### Crystals that contain niobium: search for a prescribed shear modulus

Calculations with PET-OMAD-S in UPET are carried out on 8 crystals that contain niobium, one at a time, to find one with a shear modulus of 77.85 GPa, within 6.00 GPa.

The table below lists the previously calculated formation energy for each of the candidates.

\begin{tabular}{lrr}
\hline
candidate & structure & formation energy (eV/atom) \\
\hline
HfTa2Nb2C5 & P-1 & -0.756 \\
NbCu3Te4 & I-42m & 0.004 \\
NbTe4 & P4/mcc & -0.336 \\
TaNb5N6 & Cm & -1.330 \\
Hf3NbC4 & Pm-3m & -0.942 \\
Hf2TaNbC4 & Imm2 & -0.870 \\
TaNb2WC2 & P3m1 & -0.463 \\
TaNb & CsCl type & 0.003 \\
\hline
\end{tabular}

The selection of candidates is guided by earlier results for crystals that contain niobium, in which a higher formation energy mostly goes with a lower shear modulus. The first calculation is carried out for TaNb and yields a shear modulus of 20.14 GPa. Being below the target, this result points to a crystal with a lower formation energy. NbTe4, whose formation energy is -0.336 eV/atom, gives 28.66 GPa. As the result is too low, a candidate with a lower formation energy is taken next. For HfTa2Nb2C5 (-0.756 eV/atom), the calculation gives 154.40 GPa. From the last two results, a linear estimate indicates a formation energy of approximately -0.500 eV/atom. The next candidate is therefore TaNb2WC2 (-0.463 eV/atom), with the result 85.51 GPa. No candidate remains to be evaluated within the expected interval. The results obtained and the selection rule place the formation energy of the wanted crystal between -0.463 eV/atom and -0.336 eV/atom, and no untried candidate lies there. The nearest value found was 85.51 GPa, for TaNb2WC2.